Matching a wanted minimum direct gap across crystals of three elements

The task: find one of 9 crystals of three elements whose minimum direct gap is 0.602 eV, within 0.100 eV. We calculate candidates one by one with PW91 in GPAW 26.7.0. Before these calculations we relax all structures with PBE. The mean atomic mass of every candidate is already known. The table lists it.

| candidate | mean atomic mass (u) |
|---|---|
| Sc2AlN3 (I4/mmm) | 26.49 |
| MgCO3 (R-3c) | 16.86 |
| Mg3PbF8 (Cmmm) | 36.01 |
| SiGeO4 (C222_1) | 27.45 |
| HfTiS4 (Pc) | 59.10 |
| CdZnS2 (P6_3mc) | 60.48 |
| Li4IN (R-3m) | 28.11 |
| ScCuS2 (P3m1) | 43.16 |
| Sn2CO6 (C222) | 38.38 |

The choice follows a trend from earlier results for crystals of three elements: a higher mean atomic mass mostly comes with a smaller minimum direct gap.

We start with SiGeO4. The result is 4.270 eV. We need a lower value, so we move to a higher mean atomic mass. HfTiS4 has 59.10 u and gives 0.607 eV. This is within the tolerance of the target, and the search stops after two runs.